# Finding the pressure that gives CsRbSr2I6 (P4/mmm) a chosen density

For CsRbSr2I6 (P4/mmm), the question is at which pressure the density reaches 4.302 g/cm³, within 0.040 g/cm³. Calculations with SevenNet-l3i5 in SevenNet 0.13.0 answer it one run at a time. The calculations can only be carried out at a fixed set of settings, namely 0, 1, 2 and 4 GPa.

The first run, at 0 GPa, gives 3.569 g/cm³.
It is known that pressure raises the density. Because the result obtained so far is too low, the next run uses 1 GPa, and it yields 3.799 g/cm³.
If the result changed in a straight line, the target would lie at about 3.2 GPa. The run at 4 GPa, the nearest available setting, gives 4.304 g/cm³.
That result lies within the tolerance, and the search ends here, after three runs.